The target is an effective electron mass of 0.249 mₑ, with a tolerance of 0.010 mₑ, and the candidates are 16 crystals that contain zinc. Their effective electron mass is calculated individually with LDA in FLEUR MaX-R8.1. Structural relaxation preceded the calculations and was carried out with PBEsol. Values of the band gap are available for every candidate from prior calculations. They are given in the table.

```
candidate	structure	band gap (eV)
LiZnAlF6	P312	5.597
CaZnO2	I4_1/amd	2.463
ZnSiN2	R-3m	2.179
ZnPbO2	P4/nmm	0.298
MgZn2CdO4	Amm2	0.676
ZnAl2S4	spinel	2.293
MgZnO2	P-4m2	1.930
CaZnAsF	P4/nmm	1.014
SrZn2P2	P-3m1	0.681
MgZnCd2Te4	P3m1	0.833
Mg4ZnO5	I4/m	3.301
ZnCdSeS	R3m	0.933
ZnAl2Ga2CdO8	Imm2	2.529
MgZnO2	R-3m	2.605
CdZnS2	P-4m2	1.241
ZnS	wurtzite	2.034
```

Among crystals that contain zinc, a larger band gap has mostly gone with a larger effective electron mass in earlier results, and the choice is made accordingly.

Starting with ZnSiN2, one obtains 0.426 mₑ.

Being above the target, the result points to a crystal with a smaller band gap. For ZnPbO2, with 0.298 eV, the calculation gives 0.254 mₑ.

The crystal thus meets the target of 0.249 mₑ, and no further candidate is examined.